The question was at which biaxial strain in the (0001) plane the minimum direct gap of MoTeSe (P-3m1) would reach 1.635 eV, within 0.010 eV, and we answered it with HSE06@PBE calculations in GPAW. The structures we used had already been relaxed with PBE+D3(BJ), a different method from the one used here. Only the settings 0, +1, +2 and +3 % are admissible for the calculations.

The first run, at 0 %, gave 1.819 eV. That first run, at the outermost setting, gave a value that was too high. Nothing lay past it, so we went the other way to +2 %, and the result was 1.629 eV.

That fell inside the tolerance, and we were done after two runs. By interpolation between the runs, the setting for exactly 1.635 eV was about +1.94 %.